The task was to find the share of Sb replaced by As that brought the density of Ga2In4Sb3P3 (Cm) to 5.24 g/cm³, within 0.01 g/cm³. Calculations were done with PBEsol in Quantum ESPRESSO 7.5. Only the settings 0, 33.3, 66.7 and 100 % were accessible to the calculations.

Starting at 66.7 %, we obtained 5.17 g/cm³.

The result fell short of the target. To find the direction, a second run followed at 100 %, which gave 5.10 g/cm³.

A straight line through the last two runs reached the target at about 33 %. The nearest available setting was 33.3 %, which gave 5.23 g/cm³.

This was within the tolerance, and the search ended after three runs.

For reference, the table gives every run in the order it was made.

| share replaced (%) | density (g/cm³) |
|---|---|
| 66.7 | 5.17 |
| 100 | 5.10 |
| 33.3 | 5.23 |